Finding the strain along [001] under uniaxial stress that gives NbV2MoO8 (Cmmm) a chosen volume per atom

The question is which strain along [001] under uniaxial stress brings the volume per atom of NbV2MoO8 (Cmmm) to 10.54 Å³ within 0.01 Å³. It is answered by runs with PBEsol in VASP. The available settings are limited to -0.8, 0, +0.8 and +1.6 %.

At 0 %, the first calculation gives 10.50 Å³. So far the value is too low. It is known that stretching a crystal usually gives it more volume. This points to +0.8 % as the next setting. The result is 10.54 Å³. This is within the tolerance. The search ends.